**Searching crystals that contain magnesium for a wanted band gap**

Among 11 crystals that contain magnesium, we look for a band gap of 5.55 eV. Anything within 0.20 eV will do. The band gap comes from r2SCAN calculations in VASP, done for one candidate after another. Before these calculations, each structure was relaxed with PBE.

To guide the choice, we use the mean atomic mass. It is known for all candidates, as listed below.

| candidate | mean atomic mass (u) |
|---|---|
| MgSnO2 (P4/nmm) | 43.75 |
| MgCO3 (R-3c) | 16.86 |
| MgCr4S8 (R3m) | 37.60 |
| MgZn (R-3m) | 44.84 |
| Mg4ScNbO8 (I-4) | 25.93 |
| Mg2HfSiO6 (R3) | 35.12 |
| MgSbF5 (P2_1/c) | 34.44 |
| MgZn3CdO5 (R3m) | 41.28 |
| LiMgP (P-62m) | 20.74 |
| MgSn4O5 (R3m) | 57.91 |
| Mg2ZrSiO6 (R3) | 26.39 |

Among crystals that contain magnesium, a higher mean atomic mass mostly goes with a smaller band gap. This guides our choice.

The first candidate is LiMgP. Its band gap comes out at 0.69 eV. Since the value is too low, a crystal with a lower mean atomic mass is chosen next. This is MgCO3, with 16.86 u, and it gives 5.66 eV. This crystal is the one we were looking for.